Setting the band gap of NaGaSi2O6 (C2/c) by variation of strain along [100] under uniaxial stress

The question addressed was at what strain along [100] under uniaxial stress the band gap of NaGaSi2O6 (C2/c) would be 4.119 eV, with a tolerance of 0.006 eV. It was answered by a series of PBE calculations in Quantum ESPRESSO 7.5. Runs were possible only at the following settings: 0, +0.75, +1.5 and +2.25 %.

The first run, at 0 %, gave 4.198 eV. Because the opening run sat at an extreme of the range and its result exceeded the target, the search continued from the one side left open. Setting +1.5 % was tried next and yielded 4.121 eV. As this was within the tolerance, the search stopped at that point.